## Search over biaxial strain in the (001) plane for a target band gap in ZnSn7O8 (Pmm2)

Calculations with HSE06@PBE in GPAW are used to find the biaxial strain in the (001) plane at which the band gap of ZnSn7O8 (Pmm2) equals 1.13 eV to within 0.01 eV. Relaxation of the structures had been done separately with r2SCAN+D3(BJ). Only -1.5, -1, -0.5 and 0 % are available as settings for the runs.

The initial calculation is made at -1.5 % and returns 1.04 eV. Setting -0.5 % was chosen next. The first run, at the end of the available range, had given a value below the target, which leaves only settings on one side. The run with -0.5 % gives 1.13 eV. That meets the target of 1.13 eV within the set tolerance, so no further runs are needed.